**Finding the biaxial strain in the (001) plane at which ZnHg3TeSe2S (Pm) attains a target mean nearest-neighbour distance**

To find the biaxial strain in the (001) plane that gives ZnHg3TeSe2S (Pm) a mean nearest-neighbour distance of 2.5315 Å within 0.0020 Å, I ran a series of PBEsol calculations with VASP. I could run the calculations only at the following settings: -2, -1, 0, +1 and +2 %.

I began at 0 %, which gave 2.5483 Å. It is known that stretching a crystal usually moves its atoms apart. Because the current value was too high, this pointed to −1 % as the next setting, and the run there gave 2.5385 Å. From a straight line through the previous two runs, I estimated about −1.7 %. The nearest setting available was −2 %, where the value came out as 2.5268 Å. The search ended without a match. The target of 2.5315 Å falls between the results for the neighbouring settings −2 % and −1 %, but both lie outside the tolerance. I report −2 % as the closest, at 2.5268 Å, and linear interpolation places the target near −1.6 %.